The target is a minimum direct gap of 2.020 eV for GaS (P-6m2), with a tolerance of 0.050 eV. The setting varied is biaxial strain in the (0001) plane, and each point is calculated with PBE+D3(BJ) in VASP 6.6.1. No settings other than -1.5, 0, +1.5 and +3 % can be run.

We start at +1.5 % and obtain 1.264 eV. The value is too low, but a single point gives no direction. At 0 % the result is 1.631 eV. A straight line through the two latest results crosses the target at roughly -1.6 %. With -1.5 % as the nearest available setting, the run gives 1.999 eV. The value of 1.999 eV at -1.5 % is within tolerance, so the search stops after three runs.